Using the unnamed code with PBEsol, I went through 10 crystals of space group P6/mmm one at a time to find one with a volume per atom of 17.23 Å³, within 0.20 Å³.

The candidates, with their mean atomic mass, which is known already:

| candidate | mean atomic mass (u) |
|---|---|
| NaAu2 | 139.0 |
| In2Ni3Sn | 87.4 |
| Al2Mo | 50.0 |
| SrGa2Pt3 | 135.4 |
| Nb4Al3 | 64.7 |
| ScZn3C2 | 44.2 |
| Mn3Ge2Pb | 86.2 |
| YMn6Sn6 | 87.0 |
| YH2F | 27.5 |
| CeYNi6B4 | 52.0 |

For crystals of space group P6/mmm, previous results show the volume per atom is mostly larger where the mean atomic mass is higher. We use this to pick the next candidate.

First candidate: CeYNi6B4. Its volume per atom comes out at 10.99 Å³. That's too low, so next is a crystal with a higher mean atomic mass: NaAu2, at 139.0 u. It gives 18.58 Å³. A straight line through the last two results puts the target at a mean atomic mass of about 123.5 u. Among the remaining candidates, SrGa2Pt3 comes nearest, at 135.4 u. It gives 18.06 Å³. That's too high, so next is a crystal with a lower mean atomic mass: In2Ni3Sn, at 87.4 u. It gives 16.73 Å³. Nothing found after four runs. The goal was 17.23 Å³, and the results point to a mean atomic mass somewhere between 87.4 u and 135.4 u. No candidate left to try sits in that range. The nearest value came from In2Ni3Sn, with 16.73 Å³.